**Searching for a wanted mean nearest-neighbour distance across crystals of space group P-6m2**

Our goal is a crystal with a mean nearest-neighbour distance of 2.58 Å, within 0.03 Å, chosen from 13 crystals of space group P-6m2. The calculations use rev-vdW-DF2 in VASP, and we run them for one candidate at a time. The following table gives the mean atomic mass of each candidate. These values are known before the search begins.

| candidate | mean atomic mass (u) |
|---|---|
| NbInTe2Se2 | 103.48 |
| TaWO4 | 71.46 |
| WSbCl | 113.68 |
| ZrWSb2Cl2 | 98.25 |
| ZrReSe2S2 | 83.25 |
| WTeSe | 130.14 |
| VWS4 | 60.50 |
| SiSnN2 | 43.70 |
| Ca3SiTe | 55.18 |
| ReTeS | 115.29 |
| HfMoTe2Se2 | 114.60 |
| HfZnGa2O6 | 47.93 |
| B4PN3 | 14.53 |

Earlier results for crystals of space group P-6m2 show that those with a higher mean atomic mass mostly have a larger mean nearest-neighbour distance as well. We can use this to guide our choice among the candidates.

We begin the search with HfZnGa2O6. The result is 1.98 Å.

Too low, so next comes ZrWSb2Cl2 with a higher mean atomic mass of 98.25 u, giving 2.71 Å.

A linear estimate from the last two results suggests a mean atomic mass of about 89.29 u. Among the crystals still left, ZrReSe2S2 is nearest, at 83.25 u. Its result is 2.55 Å.

That is within the tolerance, which means we have found the crystal we wanted.